The question is which of 13 crystals of space group P-3m1 reaches a band gap of 1.767 eV, within 0.090 eV. Each candidate is calculated in turn, with RPBE in GPAW 26.7.0. Before these calculations, the structures had been relaxed with PBEsol.

Each candidate's mean atomic mass is already available:

| candidate | mean atomic mass (u) |
|---|---|
| AlGa2InO6 | 38 |
| MgAl2C2 | 20 |
| In2Fe9GeC3 | 56 |
| ScGa2InO6 | 40 |
| BaCa2F6 | 37 |
| CoNiS2 | 45 |
| MgPb2SeS2 | 97 |
| Sr2TiMnTe6 | 104 |
| HfCu2P2 | 74 |
| LaAl2BiO6 | 50 |
| CdPb2SeS2 | 112 |
| Cu3P | 55 |
| MgB2C2 | 14 |

Guide for the search: in earlier results for crystals of space group P-3m1, the band gap is mostly smaller where the mean atomic mass is higher. First candidate: In2Fe9GeC3. Its band gap comes out at 0.000 eV. This is too low. The next choice is MgAl2C2, whose mean atomic mass is lower, at 20 u. It gives 1.725 eV. The result is within the tolerance. This crystal is the answer. The search took two runs.